Solution: the pressure needed for a given basal-plane lattice thermal conductivity at 300 K of LiO (P6_3/mmc)

Problem: find the pressure for which the basal-plane lattice thermal conductivity at 300 K of LiO (P6_3/mmc) is 13.2 W/(m K), within 0.3 W/(m K). Method: calculations with PET-MAD-S 1.6+D3(BJ), carried out in UPET 0.3.1. We are restricted to runs at 0, 1.5, 3, 4.5 and 6 GPa.

Starting at 0 GPa, we obtain 9.5 W/(m K). Next comes 1.5 GPa, which gives 11.3 W/(m K). It is chosen because the first run, made at the extreme setting, gave a value that was too low, so only settings on the opposite side are left to try. A straight line through the last two runs reaches the target at about 3.1 GPa. The nearest available setting is 3 GPa, which gives 13.0 W/(m K). Since this value lies within the tolerance, no further run is needed.